We set out to find which of 12 crystals that contain lithium has an elastic constant C12 of 93 GPa, within 2 GPa, calculating the elastic constant C12 with PET-OMAD-S in UPET 0.3.1 for one candidate at a time.

As a starting point, the formation energy of each candidate, obtained in earlier calculations, is given in the table below.

| candidate | structure | formation energy (eV/atom) |
|---|---|---|
| LiCd2Ru | Heusler | 0.0916 |
| NaLiSc2Se4 | P4/mmm | -1.4574 |
| Li2SnPbTe4 | I-4 | -0.4190 |
| Li2InAg | F-43m | -0.3079 |
| Li2AgPb | F-43m | -0.2817 |
| Li3Au | Fm-3m | -0.3641 |
| LiGaTe2 | R-3m | -0.4693 |
| LiMgPdSn | F-43m | -0.6181 |
| NaLiAsPN4 | I-4 | -0.4492 |
| Li2PbPN | P4/mmm | -0.0225 |
| LiSbTe2 | R-3m | -0.4415 |
| Li4In2CdPd | R3m | -0.4019 |

Since earlier work on crystals that contain lithium found that a higher formation energy usually accompanies a higher elastic constant C12, the candidates were chosen with this in mind.

Our starting point was NaLiSc2Se4, for which the calculation gave 21 GPa. The result was too low. We therefore chose a candidate with a higher formation energy, Li2InAg with -0.3079 eV/atom, and obtained 44 GPa. As that fell short of the target, LiCd2Ru followed, a crystal with a higher formation energy (0.0916 eV/atom), and it gave 94 GPa. With this result the sought crystal had been found, and no further candidates were examined.